At which share of Ni replaced by Co does the formation energy of MnNi6Pt (Fm-3m) reach 0.029 eV/atom, within 0.006 eV/atom? Calculations with PBEsol in VASP answer this. No setting other than 0, 33.3, 66.7, 83.3 and 100 % can be run.

First result: 0.045 eV/atom, at 100 %. With the first run at an extreme setting and its value too high, the search can only continue to one side. 83.3 % gives 0.027 eV/atom. The result is within tolerance, which ends the search after two runs.